The target is a mean nearest-neighbour distance of 2.5357 Å, within 0.0100 Å. There are 8 crystals with the zinc-blende structure to choose from. Candidates are calculated one by one, using SCAN+rVV10 in VASP.

No calculation is needed for the mean atomic mass. It is known for every candidate, as listed.

| candidate | mean atomic mass (u) |
|---|---|
| CdTe | 120.00 |
| InBi | 161.90 |
| CdS | 72.23 |
| AsS | 53.49 |
| HgS | 116.33 |
| TiN | 30.94 |
| CdSe | 95.69 |
| GaAs | 72.32 |

Among crystals with the zinc-blende structure, a higher mean atomic mass mostly goes with a larger mean nearest-neighbour distance. Earlier results show this. We use it to pick the next candidate.

The first candidate is InBi. Its mean nearest-neighbour distance comes out at 2.8906 Å.

That is too high. So the next crystal should have a lower mean atomic mass. The choice is HgS, with a mean atomic mass of 116.33 u. It gives 2.5486 Å.

The value is too high. The next crystal, CdSe, has a lower mean atomic mass: 95.69 u. It gives 2.6421 Å.

CdSe shows the limits of the guide. Its result is further from the target. The mean atomic mass does not explain everything. The search goes on. To bring the result down, the search picks a crystal with a lower mean atomic mass: CdS (72.23 u). It gives 2.5329 Å.

The search ends here. This crystal is the one sought.